For LuNi2Si2 (I4/mmm), we search for the biaxial strain in the (001) plane that gives a density of 8.37 g/cm³ within 0.01 g/cm³. The runs use PBEsol in VASP 6.6.1. Calculations are available only at -3, -2, -1 and 0 %.

The search begins at 0 %, with a result of 8.20 g/cm³. The current result is too low. It is known that stretching a crystal usually lowers its density. The search therefore moves to −1 %, which gives 8.29 g/cm³.

The last two runs suggest, by a straight line, about −1.9 %. The closest setting we can use is −2 %. It yields 8.37 g/cm³. This is within the tolerance of the target, so the search stops.